# Tuning the lattice parameter a of H2C6S2I2O (P-1) by pressure

At which pressure does the lattice parameter a of H2C6S2I2O (P-1) reach 6.6414 Å, within 0.0300 Å? Calculations with r2SCAN+rVV10 in the unnamed code answer this. The settings open to calculation are 0, 2, 4 and 8 GPa, and no others.

First run at 4 GPa: 6.5239 Å.

So far the result is too low, and because pressure usually shortens the lattice parameters, the search moves to 2 GPa: 6.6446 Å.

That is close enough to the target, so the search stops here.

Between the runs, 6.6414 Å is reached at about 2.05 GPa by interpolation.